**Dependence of the effective hole mass of Mo2TeSeS2 (P3m1) on biaxial strain in the (0001) plane**

At which biaxial strain in the (0001) plane does Mo2TeSeS2 (P3m1) reach an effective hole mass of 1.613 mₑ, within 0.030 mₑ? This is determined by calculations with LDA in GPAW 26.7.0. All structures had been relaxed beforehand using r2SCAN+D3(BJ). The permitted settings are -3, -2, -1 and 0 %. No other values can be requested.

Starting value: 1.057 mₑ at 0 %. The search started at an end of the setting range. That run gave a value below the target, so the remaining candidates all lie on one side of it. -2 % is next and gives 1.356 mₑ. Fitting a straight line to the last two results puts the target near -3.7 %. The run at -3 %, the closest available setting, gives 1.622 mₑ. The result matches 1.613 mₑ within the tolerance. The search ends after three runs.